Searching crystals of space group C2 for a target density

Using PBEsol in VASP, we look through 11 crystals of space group C2 one by one for a density of 5.14 g/cm³, within 0.20 g/cm³. The table below gives the mean atomic mass of each candidate, which is already known.

```
candidate	mean atomic mass (u)
Li7Mn4IrO12	27.2
ZnHg2Te3	141.6
La3Y3Ta2O14	57.7
Al3GaCd2Se8	71.9
Cd4P6ICl	66.5
Ga2In3P5	63.9
ZnAu2SiSe2S2	88.7
MgBe3Ge4P8	36.9
MgZn4CdS6	49.2
HfTi	113.2
Al3InAg4Se8	78.7
```

For crystals of space group C2, previous results suggest that the density is usually higher when the mean atomic mass is higher. This steers the search.

The search begins with ZnHg2Te3, giving 8.25 g/cm³. Since the value is too high, a crystal with a lower mean atomic mass comes next. That is ZnAu2SiSe2S2, at 88.7 u, and it yields 6.81 g/cm³. The linear estimate from the last two results is a mean atomic mass of about 27.4 u. The closest remaining candidate is Li7Mn4IrO12, at 27.2 u, which gives 5.23 g/cm³. That matches the target of 5.14 g/cm³, and the search stops after three runs.